## Finding the biaxial strain in the (0001) plane that gives GaAlN2 (P3m1) a desired volume per atom

Here the question is at which biaxial strain in the (0001) plane the volume per atom of GaAlN2 (P3m1) comes to 10.766 Å³ (within 0.020 Å³). Calculations with PBEsol in VASP provide the answer. Runs are available at -1, -0.5, 0, +0.5 and +1 % and at no other settings.

A first run at 0 % returns 10.920 Å³. The value so far is too high. Since stretching a crystal usually gives it more volume, the next run moved to -0.5 %, which gave 10.838 Å³.

Following a straight line through the two most recent runs, we expect the target around -0.94 %. At -1 %, the nearest available setting, we obtain 10.756 Å³. This is within the tolerance of the target value, so the search ends here after three runs.